Volume per atom of GaSb (zinc blende) as a function of biaxial strain in the (001) plane

Calculations with PET-OMAD-S in UPET are used to find the biaxial strain in the (001) plane at which the volume per atom of GaSb (zinc blende) comes to 29.2 Å³, allowing a deviation of 0.1 Å³. Only the settings -2.4, -1.2, 0, +1.2 and +2.4 % are accessible to calculation.

At -2.4 %, the starting point, the result is 27.8 Å³. The next run uses -1.2 % and gives 28.2 Å³. This setting was chosen because the value so far was too low, and stretching a crystal usually gives it more volume. Since the last result approached the target without reaching it, the setting is moved further on, to +1.2 %, yielding 28.8 Å³. A linear estimate from the last two results places the target near +2.8 %. The run is therefore made at +2.4 %, the closest setting available, and yields 29.2 Å³. It agrees with the target of 29.2 Å³ within the tolerance, which concludes the search.